### A target formation energy among crystals of space group Amm2

The target is a formation energy of -1.28 eV/atom with a tolerance of 0.10 eV/atom, among 11 crystals of space group Amm2. Calculations use r2SCAN in VASP 6.6.1, one candidate at a time. Each candidate's mean nearest-neighbour distance is already available from earlier calculations, as shown here.

```
candidate     mean nearest-neighbour distance (Å)
Y3Mg3Ag2Hg                                 2.9178
In2Cu3Ge                                   2.6274
La2Al4Cu3Ag3                               2.7041
Zr2TiMoSi8                                 2.5246
KHf2FeO6                                   2.0630
TaNb5As6                                   2.6252
Mg2CdHgSeS3                                2.4955
BaCaTi2O6                                  2.0394
ThLaW2B8                                   2.0614
KLaHf2O6                                   2.1872
Ca2NbBiO6                                  2.0045
```

Among crystals of space group Amm2, a larger mean nearest-neighbour distance has mostly gone with a higher formation energy in earlier results, and the search uses this.

The first calculation, for In2Cu3Ge, gives a formation energy of 0.19 eV/atom. To bring the value down, the next choice has a smaller mean nearest-neighbour distance: KLaHf2O6, with 2.1872 Å, giving -3.65 eV/atom. A straight line through the last two results puts the target at a mean nearest-neighbour distance of about 2.4589 Å. Of the remaining candidates, Mg2CdHgSeS3 comes nearest (2.4955 Å) and gives -1.04 eV/atom. The search is complete without a hit. Its guiding rule, applied to the results, places the mean nearest-neighbour distance of the wanted crystal between 2.1872 Å and 2.4955 Å. All untried candidates fall outside this window. The closest value, -1.04 eV/atom, was found for Mg2CdHgSeS3.